Finding the share of Sb replaced by Bi that gives Li3Sb (Fm-3m) the wanted lattice parameter a

For Li3Sb (Fm-3m), I'm looking for the share of Sb replaced by Bi that gives a lattice parameter a of 4.7526 Å ± 0.0070 Å, using PBE in CP2K. For this check, the available settings are 0, 33.3, 66.7 and 100 %, so the answer has to come from one of those.

First run at 100 %: 4.7996 Å. First run: an extreme setting, and the value is too high. There is nothing further out in that direction, so the search moves the other way. 66.7 % gives 4.7537 Å. That is within the tolerance, so the search stops here.